The phonon-limited electron mobility at 300 K in the strained plane of Zr2SN2 (P-3m1) as a function of biaxial strain in the (0001) plane

I looked for the biaxial strain in the (0001) plane at which Zr2SN2 (P-3m1) has a phonon-limited electron mobility at 300 K in the strained plane of 245.87 cm²/(V s), allowing 4.00 cm²/(V s) either way, and used PBEsol in Quantum ESPRESSO 7.5 for every run. The mobility also draws on other calculations: HSE06 bands from VASP, and GGA electron–phonon couplings from Quantum ESPRESSO. Runs can be done at -1.5, 0, +1.5 and +3 % and at no other setting.

At -1.5 %, the first run gave 281.83 cm²/(V s).

The first run, made at the limit of the available settings, produced a value that was too high. All remaining candidates therefore lay on one side of it, and of these I took +1.5 %, which gave 219.92 cm²/(V s).

A linear estimate from the last two runs points to about +0.2 %. I used 0 %, the closest available setting, and it gave 248.42 cm²/(V s).

Since this lies within the tolerance, no further runs were needed. The search took three runs in total.